A crystal with the wanted density, picked from crystals that contain indium

Goal: find which of 9 crystals that contain indium has a density of 5.5 g/cm³, within 0.1 g/cm³. We calculate the density one candidate at a time with LDA in GPAW.

The candidates with their known mean atomic mass:

\begin{tabular}{lr}
\hline
candidate & mean atomic mass (u) \\
\hline
GaInN2 (I-42d) & 53.14 \\
Al3InP4 (I-42m) & 39.96 \\
In3As2P (P3m1) & 87.55 \\
LiInSe2 (I4/mcm) & 69.93 \\
AlInBi2 (P-4m2) & 139.94 \\
GaIn3Sb3P (Pmm2) & 101.30 \\
GaInAg2Te4 (Fmm2) & 113.84 \\
GaIn5As6 (P-4m2) & 91.11 \\
Al2In4B2Sb3As5 (C2) & 79.67 \\
\hline
\end{tabular}

In earlier results for crystals that contain indium, those with a higher mean atomic mass mostly showed a higher density. So we lean on the mean atomic mass when choosing. The first run is LiInSe2, giving 5.3 g/cm³. Below target. Next is In3As2P, with a higher mean atomic mass (87.55 u). Result: 5.5 g/cm³. That settles it: this is the crystal we were looking for.